### A step-by-step search among crystals of two elements for a target band gap

Our task is to find a crystal. It should have a band gap of 6.820 eV, within 0.200 eV. The candidates are 11 crystals of two elements, and we calculate them one by one with G0W0@PBE in VASP 6.6.1. All structures had been relaxed in advance. That relaxation used r2SCAN+D3(BJ), a different method. The table below lists the mean atomic mass of every candidate. These values are already known.

```json
[
  {"candidate": "TiCl4 (P2/c)", "mean atomic mass (u)": 38},
  {"candidate": "CuI (P-3m1)", "mean atomic mass (u)": 95},
  {"candidate": "TiBr4 (C2/c)", "mean atomic mass (u)": 73},
  {"candidate": "H2S (P4_2nm)", "mean atomic mass (u)": 11},
  {"candidate": "HgBr2 (Cmc2_1)", "mean atomic mass (u)": 120},
  {"candidate": "LiCl (CsCl type)", "mean atomic mass (u)": 21},
  {"candidate": "H2Se (P4_2nm)", "mean atomic mass (u)": 27},
  {"candidate": "SnSe2 (CdI2 type)", "mean atomic mass (u)": 92},
  {"candidate": "TiCl4 (C2/c)", "mean atomic mass (u)": 38},
  {"candidate": "GaSe (R3m)", "mean atomic mass (u)": 74},
  {"candidate": "PbBr4 (P-43m)", "mean atomic mass (u)": 105}
]
```

Earlier work on crystals of two elements gives us a hint. If the mean atomic mass is higher, the band gap is mostly smaller. We follow this hint when choosing. The first candidate is PbBr4. Its band gap comes out as 1.505 eV. The target is higher than this. We move to a crystal with a lower mean atomic mass. That is H2S, at 11 u. The result is 6.877 eV. Here we have found the crystal we were looking for. No more candidates need checking.